The transverse speed of sound of crystals of three elements and the choice of one crystal to match a target

Using PET-OMat-S+D3(BJ) in UPET, we calculated the transverse speed of sound of one candidate at a time, looking among 10 crystals of three elements for a value of 1.8 km/s within 0.1 km/s.

From earlier calculations, the volume per atom was available for all candidates, as shown here.

```json
[
  {"candidate": "Hg2TeSe", "structure": "R3m", "volume per atom (Å³)": 32.35},
  {"candidate": "Ti3Si3N8", "structure": "R-3m", "volume per atom (Å³)": 9.59},
  {"candidate": "Zn4Te3Se", "structure": "P3m1", "volume per atom (Å³)": 26.83},
  {"candidate": "Cd2AsI", "structure": "R3m", "volume per atom (Å³)": 33.04},
  {"candidate": "Zr3Ge3N8", "structure": "Imm2", "volume per atom (Å³)": 12.19},
  {"candidate": "HgCdSe2", "structure": "P3m1", "volume per atom (Å³)": 29.15},
  {"candidate": "MgMnSe2", "structure": "Cm", "volume per atom (Å³)": 25.22},
  {"candidate": "Cd4HgSe5", "structure": "Imm2", "volume per atom (Å³)": 28.87},
  {"candidate": "Zr3Si3N8", "structure": "R-3m", "volume per atom (Å³)": 10.87},
  {"candidate": "MgVO3", "structure": "Cmcm", "volume per atom (Å³)": 14.25}
]
```

Earlier data on crystals of three elements showed a larger volume per atom mostly paired with a lower transverse speed of sound. The next candidate was chosen with this in mind.

The first candidate was Hg2TeSe, whose transverse speed of sound came out as 1.3 km/s. Since the value was below the target, the search moved to a smaller volume per atom with Cd4HgSe5, at 28.87 Å³, which gave 1.5 km/s. The linear estimate from the last two runs was a volume per atom of about 23.65 Å³. Among the crystals left, MgMnSe2, at 25.22 Å³, was nearest, and its calculation gave 1.8 km/s. The result was within the tolerance of the target, which identified this crystal as the one sought.